Searching crystals that contain iodine for a target minimum direct gap

Among 11 crystals that contain iodine, we look for one with a minimum direct gap of 0.84 eV within 0.07 eV. r2SCAN calculations in VASP 6.6.1 handle one candidate after the other.

The table below shows the formation energy of each candidate, as found in earlier calculations.

```
candidate                  formation energy (eV/atom)
Hg2IF (I4mm)                                  -0.7891
NaGeI3 (R3m)                                  -0.8110
Cs2YAgI6 (P4/mmm)                             -1.5480
K2Na2I2O (I4/mmm)                             -1.5029
Ag3SI (R3)                                    -0.2168
RbAuI3 (C2/m)                                 -0.9337
Tl2TeI6 (Fm-3m)                               -0.5513
NaGeI3 (cubic perovskite)                     -0.7478
TlCdI3 (Cmcm)                                 -0.8671
CuI (Cmcm)                                    -0.0279
Cu2HgI4 (I-42m)                               -0.4154
```

This trend holds for crystals that contain iodine in earlier results: as the formation energy gets higher, the minimum direct gap mostly gets smaller. It guides which candidate comes next. The first candidate is RbAuI3, with a minimum direct gap of 0.93 eV. Too high, so we choose TlCdI3, whose formation energy is higher at -0.8671 eV/atom. Its result is 2.58 eV. Contrary to the rule of thumb, TlCdI3 moves the result away from the target, so the formation energy does not tell the whole story. Since the value is too high, we move to a higher formation energy and calculate CuI (-0.0279 eV/atom), which yields 0.81 eV. With this result inside the tolerance, the search is complete.